Here, 12 crystals that contain sulfur are candidates for a minimum direct gap of 2.65 eV, with a tolerance of 0.10 eV. Their minimum direct gaps are calculated singly with G0W0@PBE, run in VASP, until one fits. The geometries were not optimised in these calculations but taken from an earlier relaxation with PBE.

As a guide, the following table gives the mean atomic mass of each crystal, already known.

```json
[
  {"candidate": "ZrS2", "structure": "P4_2/nmc", "mean atomic mass (u)": 51.78},
  {"candidate": "LiNbS2", "structure": "P6_3/mmc", "mean atomic mass (u)": 40.99},
  {"candidate": "ZnCd2SeS2", "structure": "P3m1", "mean atomic mass (u)": 72.22},
  {"candidate": "BeS", "structure": "wurtzite", "mean atomic mass (u)": 20.54},
  {"candidate": "K3SI", "structure": "R3", "mean atomic mass (u)": 55.25},
  {"candidate": "AlGaIn2S6", "structure": "P-6m2", "mean atomic mass (u)": 51.87},
  {"candidate": "MgZnCdS3", "structure": "P3m1", "mean atomic mass (u)": 49.71},
  {"candidate": "Na3SI", "structure": "Pm-3m", "mean atomic mass (u)": 45.59},
  {"candidate": "BeCd2SeS2", "structure": "P3m1", "mean atomic mass (u)": 62.82},
  {"candidate": "GeS", "structure": "R3m", "mean atomic mass (u)": 52.34},
  {"candidate": "Cu3AgSO", "structure": "R3m", "mean atomic mass (u)": 57.76},
  {"candidate": "K4SnS4", "structure": "P-43m", "mean atomic mass (u)": 44.82}
]
```

Earlier results for crystals that contain sulfur show that those with a higher mean atomic mass mostly have a smaller minimum direct gap, and this guides the choice among the candidates.

Beginning with AlGaIn2S6, the minimum direct gap is found to be 0.89 eV. Since the value is too low, the next candidate should have a lower mean atomic mass. LiNbS2, with 40.99 u, gives 1.96 eV. With the value below the target, BeS is chosen for its lower mean atomic mass of 20.54 u. Its result is 6.63 eV. The results gathered so far, read alongside the guiding rule, place the mean atomic mass of the sought crystal somewhere between 20.54 u and 40.99 u. No untested candidate sits within those bounds, and so the search ends here. The closest value came from LiNbS2, with 1.96 eV.